The aim is to find which of 12 crystals that contain zirconium has an effective electron mass of 0.305 mₑ, within 0.060 mₑ. The effective electron mass is calculated for one candidate at a time with GLLB-SC in GPAW 26.7.0. The calculations used crystal structures that had been relaxed beforehand with PBEsol. Earlier calculations give the following values of band gap for the candidates.

| candidate | band gap (eV) |
|---|---|
| Ba2ZrTiO6 (Fm-3m) | 4.745 |
| ZrSi5N8 (F-43m) | 5.622 |
| ZrSnS4 (Imma) | 1.291 |
| ZrSnPb2O6 (P4mm) | 4.499 |
| ZrHf2TiO8 (P-4m2) | 4.314 |
| ZrSi4GeN8 (Pm) | 4.540 |
| CaZrAl2O6 (R32) | 6.511 |
| ZrHfTi2O8 (Imm2) | 4.558 |
| ZrPtGe (half-Heusler) | 1.565 |
| ZrSnS4 (I-4) | 2.815 |
| ZrHfN2F2 (P-4m2) | 6.152 |
| Ba2ZrPbO6 (P4/mmm) | 1.471 |

Earlier results for crystals that contain zirconium show that those with a larger band gap mostly have a larger effective electron mass. This was used to guide the choice of the next candidate.

ZrSi5N8 is calculated first, with a result of 0.550 mₑ. Too high, so a crystal with a smaller band gap is tried: Ba2ZrTiO6, at 4.745 eV, which gives 0.777 mₑ. The result of Ba2ZrTiO6 goes against the rule of thumb and lies further from the target, so the band gap does not explain everything. The search continues. Since the value is too high, the next candidate is ZrSnS4 (I-4), with a smaller band gap of 2.815 eV. Its result is 0.659 mₑ. Because this is too high, we move to a smaller band gap and calculate ZrPtGe, whose band gap is 1.565 eV. This gives 0.909 mₑ. The result for ZrPtGe moved away from the target, against the rule of thumb, so the band gap is not all that counts. The search continues. Since the value is too high, the next candidate is ZrSnS4 (Imma), with a smaller band gap of 1.291 eV. Its result is 0.341 mₑ. This crystal meets the target within the tolerance, which ended the search after five runs.